We have 13 bismuth-doped crystals that contain sulfur and want the one whose substitution energy is 3.065 eV, give or take 0.200 eV. Each candidate is calculated separately with PBE+D3(BJ) in GPAW 26.7.0. The change in volume per atom of every candidate is available from previous calculations, listed below.

| candidate | crystal structure | defect | change in volume (%) |
|---|---|---|---|
| NbWSe2S2 | P-6m2 | Bi-doped, cell of 24 atoms | 5.612 |
| Hf2Se3S | P3m1 | Bi-doped, cell of 24 atoms | 2.213 |
| TiSnSe2S2 | P3m1 | Bi-doped, cell of 24 atoms | 1.370 |
| W3MoSe4S4 | P3m1 | Bi-doped, cell of 36 atoms | 2.137 |
| TiPtTe3S | Pm | Bi-doped, cell of 24 atoms | 0.206 |
| MoSnS4 | P-6m2 | Bi-doped, cell of 24 atoms | 1.301 |
| NbS2 | P6_3/mmc | Bi-doped, cell of 24 atoms | 4.774 |
| WMo3Se2S6 | Pmm2 | Bi-doped, cell of 24 atoms | 2.561 |
| Hf5Se4S6 | P3m1 | Bi-doped, cell of 45 atoms | 0.998 |
| Mo2Se3S | P-6m2 | Bi-doped, cell of 36 atoms | 3.343 |
| WS2 | P6_3/mmc | Bi-doped, cell of 24 atoms | 3.892 |
| VWTe2S2 | P3m1 | Bi-doped, cell of 24 atoms | 0.528 |
| Ta2CS2 | R-3m | Bi-doped, cell of 35 atoms | 3.195 |

A rule of thumb from earlier work on bismuth-doped crystals that contain sulfur: where the change in volume per atom is larger, the substitution energy is mostly higher. This guides the choice here.

The first candidate is Bi-doped Mo2Se3S, and its substitution energy comes out at 4.745 eV.

Too high. A smaller change in volume per atom should help, so Bi-doped TiSnSe2S2 is next, with a change in volume per atom of 1.370 %, and it gives 1.371 eV.

A linear estimate from the last two results suggests a change in volume per atom of about 2.361 %. Among those left, Bi-doped Hf2Se3S is closest with 2.213 %. Its result is 3.359 eV.

A straight line through the last two results puts the target at a change in volume per atom of about 2.088 %. Of the remaining candidates, Bi-doped W3MoSe4S4 comes nearest (2.137 %), and it gives 2.928 eV.

So this crystal is the one, found after four runs.